**Which strain along [111] under uniaxial stress gives the transverse strain we want for SiGe (zinc blende)**

This search looks for the strain along [111] under uniaxial stress at which the transverse strain of SiGe (zinc blende) hits 0.318 % to within 0.030 %, using optB86b-vdW as implemented in VASP. Only -2, -1, +1 and +2 % are available as settings for a run.

We start at +1 % and get -0.155 %. Our last value was too low, and since a crystal that is stretched in one direction usually shrinks across it, we know where to look next. The run at -1 % gives 0.158 %. Drawing a straight line through the last two points puts the target near -2.0 %. So we go to -2 %, which gives 0.328 %. The result lies within the tolerance, and we stop the search at this point.